### Matching a target minimum direct gap within a set of crystals that contain zinc

Using SCAN in GPAW, we work through 8 crystals that contain zinc, one at a time, in search of a minimum direct gap of 1.1 eV within 0.1 eV. The calculations start from crystal structures relaxed with r2SCAN. The table below lists the known mean atomic mass of every candidate.

| candidate | mean atomic mass (u) |
|---|---|
| ZnCd2S3 (I-4m2) | 64.40 |
| ZnCdSi2O6 (R3) | 33.00 |
| Sc3Zn2InO8 (R-3m) | 36.32 |
| TiZnCu2Se4 (I-42m) | 69.53 |
| ZnCdO2 (P3m1) | 52.45 |
| Mg2ZnO3 (P-6m2) | 27.00 |
| HfZnCu2Se4 (I-42m) | 85.86 |
| ZrZnCu2Se4 (I-42m) | 74.95 |

Earlier results establish a rule that holds for crystals that contain zinc: as the mean atomic mass rises, the minimum direct gap mostly falls. This rule steers the search.

For the first candidate, ZnCdSi2O6, the calculation yields 3.7 eV. This is too high, so we turn to a crystal with a higher mean atomic mass: ZrZnCu2Se4, with 74.95 u, which gives 1.0 eV. This crystal meets the target of 1.1 eV, and the search stops.